Question: at which share of Ti replaced by Hf does the band gap of La2Ti2O7 (Fd-3m) reach 4.931 eV, within 0.080 eV? We answer this with HSEsol calculations in VASP. Structure relaxation was done separately, with r2SCAN. Runs are only possible at 0, 25, 50, 75 and 100 %.

The search begins at 50 %, with a result of 4.694 eV.

Too low so far. We do not yet know which way to move, so we test 75 %. This gives 4.956 eV.

This matches 4.931 eV within the tolerance. No further runs are needed.